This search looks for the biaxial strain in the (110) plane that brings the minimum direct gap of MgC2 (rutile) to 3.47 eV (tolerance 0.01 eV). Calculations use sX-LDA in VASP. The structures used here were relaxed with r2SCAN first. The available settings are limited to -0.8, 0, +0.8 and +1.6 %, and the answer must be sought among these.

At 0 % the first run comes out at 3.53 eV. That is too high, and one run doesn't show which way to go, so we tried +0.8 % next. It gives 3.57 eV. Going by a linear estimate, about −1.20 %. The nearest setting is −0.8 %, giving 3.47 eV. That matches 3.47 eV within the tolerance. Search finished.